The aim is to find the biaxial strain in the (0001) plane at which AlBAsN (R3m) has a volume per atom of 12.184 Å³, within 0.030 Å³. Method: PBEsol in Quantum ESPRESSO 7.5. Runs are possible only at the following settings: -3, -2, -1 and 0 %.

First run: 0 %, result 12.398 Å³. The current value is too high. It is known that stretching a crystal usually gives it more volume. This points to -2 %, and the run there gives 11.985 Å³. A straight line through the last two runs reaches the target at about -1.0 %. The nearest available setting is -1 %, which gives 12.187 Å³. That result is close enough to 12.184 Å³. The search stops after three runs.